Tuning the volume per atom of Y2Te2O (P-6m2) by strain along [0001] under uniaxial stress

For Y2Te2O (P-6m2), the strain along [0001] under uniaxial stress is sought at which the volume per atom equals 27.379 Å³ to within 0.040 Å³. The runs use SevenNet-0+D3(BJ) in SevenNet. Calculations can be done at -2, -1, 0, +1 and +2 % and at no other setting.

At 0 %, the first run gives 27.027 Å³. It is known that stretching a crystal usually gives it more volume. With the current value too low, the search continues at +2 %, which yields 27.378 Å³. With this value the target of 27.379 Å³ is met, and no further run is needed.